## Crystals that contain magnesium with a chosen minimum direct gap

We search 10 crystals that contain magnesium for a minimum direct gap of 3.4 eV, within 0.1 eV. The calculations use r2SCAN in the unnamed plane-wave code. One candidate is done at a time. Below is the volume per atom for each candidate, taken from earlier calculations.

| candidate | structure | volume per atom (Å³) |
|---|---|---|
| MgGa2O4 | Imma | 10.093 |
| Mg3Si2GeP6 | C2 | 21.154 |
| Mg3In2O5F2 | I4/mmm | 13.086 |
| MgHg2Te3 | P3m1 | 34.907 |
| Mg2TeSe | R3m | 29.885 |
| Sr2MgWO6 | I4/m | 12.364 |
| Mg6TeS5 | C2 | 24.257 |
| MgZnSeS | P3m1 | 22.755 |
| Mg2Zn2CdS5 | I-4m2 | 21.896 |
| MgZrO3 | R3c | 11.493 |

Earlier data on crystals that contain magnesium help here. Those with a larger volume per atom tend to have a smaller minimum direct gap. So the volume per atom points to the next candidate.

Mg2Zn2CdS5 is calculated first. It gives 2.6 eV. The value falls short. The choice moves to a smaller volume per atom: Mg3Si2GeP6, at 21.154 Å³. It gives 0.9 eV. The result for Mg3Si2GeP6 moved away from the target. This goes against the rule of thumb. So the volume per atom is not all that counts. The search goes on. Since the result is too low, the next candidate has a smaller volume per atom. This is MgGa2O4, with 10.093 Å³. Its result: 3.4 eV. MgGa2O4 reaches the target with 3.4 eV.